Finding the biaxial strain in the (001) plane that gives YRe2SiC (Cmcm) a chosen density

Which biaxial strain in the (001) plane gives YRe2SiC (Cmcm) a density of 10.822 g/cm³, within 0.020 g/cm³? To find out, we calculate the density with PBE in VASP at several settings. We can carry out runs at -2, -1, 0, +1 and +2 % and at no other settings.

Our first calculation is made at +1 %. It gives 10.496 g/cm³. So far the value is too low. Physics gives a clear hint here: stretching a crystal usually lowers its density. Following that hint, we move to 0 % and obtain 10.599 g/cm³. The last two points, joined by a straight line, reach the target at about -2.2 %. At -2 %, the nearest setting, the result is 10.825 g/cm³. The run at -2 %, with 10.825 g/cm³, meets the target, and we stop after three runs.